Using the unnamed code with r2SCAN, we calculate the band gap of 11 crystals of space group I-4m2 that contain selenium, one at a time, looking for a value of 0.215 eV within 0.050 eV. Each candidate is listed below together with its mean atomic mass, which is known in advance.

| candidate | mean atomic mass (u) |
|---|---|
| In2CuBiSe2 | 110.0 |
| Mg2ZnSe2S | 50.7 |
| YNbSiGeSe8 | 76.2 |
| Al2CuPSe2 | 51.1 |
| Y2CuPSe2 | 71.7 |
| GeSb2Se4 | 90.3 |
| Cd5TeSe2S2 | 91.2 |
| ScPbSe2I | 107.4 |
| RbCd2AsSe | 92.8 |
| GaGeBiSe4 | 95.3 |
| ZnPb2Se2S | 111.6 |

Previous work on crystals of space group I-4m2 that contain selenium shows that a higher mean atomic mass mostly comes with a smaller band gap, which gives us a sensible order in which to try the candidates.

We start with GaGeBiSe4. Its band gap is calculated to be 0.000 eV.

Since the value is too low, we try GeSb2Se4, whose mean atomic mass is lower at 90.3 u. The result is 0.000 eV.

Too low. A lower mean atomic mass should help, so YNbSiGeSe8 is next, with a mean atomic mass of 76.2 u. It gives 0.184 eV.

This is the crystal we were looking for, so the search stops here.